# Screening of crystals of space group Cmmm for a given formation energy

Which of 11 crystals of space group Cmmm has a formation energy of -0.7008 eV/atom, within 0.0500 eV/atom? Formation energy is calculated for one candidate at a time with PBEsol in the unnamed plane-wave code.

Table: mean nearest-neighbour distance per candidate, from earlier calculations.

```
candidate     mean nearest-neighbour distance (Å)
VW3                                          2.65
ZrHf2TaN4                                    2.22
BaZn3O4                                      2.08
Al3NiRu2                                     2.52
Al3Ir5                                       2.59
Cs2Pb2I3Br3                                  3.16
VMnO4                                        1.88
Pb3Te2S                                      3.06
TiNbPd14                                     2.72
ThWB4                                        2.05
Sr2Ca4GeSnO2                                 2.60
```

For crystals of space group Cmmm, earlier results indicate that the formation energy is mostly higher where the mean nearest-neighbour distance is larger. Candidates are selected accordingly. For BaZn3O4, the first candidate, the calculation gives -1.5440 eV/atom. The value is too low. Al3Ir5, whose mean nearest-neighbour distance is larger at 2.59 Å, is calculated next and gives -0.5625 eV/atom. A straight line through the last two results puts the target at a mean nearest-neighbour distance of about 2.52 Å. Of the candidates left, Al3NiRu2 comes nearest, at 2.52 Å, and it gives -0.7134 eV/atom. The crystal sought has been found, after three runs.